Among 13 crystals that contain tungsten, which one has a density of states near the Fermi level of 0.53 states/eV per atom (within 0.04 states/eV per atom)? We compute candidates singly with r2SCAN+SOC in the unnamed code. A relaxation with PBE provides the crystal structures used here. The candidates and their known mean atomic masses:

| candidate | structure | mean atomic mass (u) |
|---|---|---|
| WP | Pnma | 107.41 |
| W2Mo5 | C2/m | 121.06 |
| WSi3C4 | P3m1 | 39.52 |
| W5Mo | Cmmm | 169.19 |
| ZrWSi2 | Pmc2_1 | 82.81 |
| TaW2N3 | P-6m2 | 98.44 |
| VWMoSi6 | Fmm2 | 55.47 |
| Tl2WCl6 | Fm-3m | 89.48 |
| WSi2 | I4/mmm | 80.00 |
| Ru6WMo | P-6m2 | 110.78 |
| HfPdWSi | Pmmm | 124.21 |
| Ti3WC4 | R-3m | 46.94 |
| WMoSi2Ge2 | Amm2 | 80.20 |

Earlier results on crystals that contain tungsten guide the search. In that group, crystals whose mean atomic mass is higher mostly have a higher density of states near the Fermi level.

1. The search begins with WP and obtains 0.38 states/eV per atom.
2. Too low, so we turn to a higher mean atomic mass and pick HfPdWSi (124.21 u). The result is 0.52 states/eV per atom.

The result satisfies the target 0.53 states/eV per atom, so the search ends here. It takes two runs.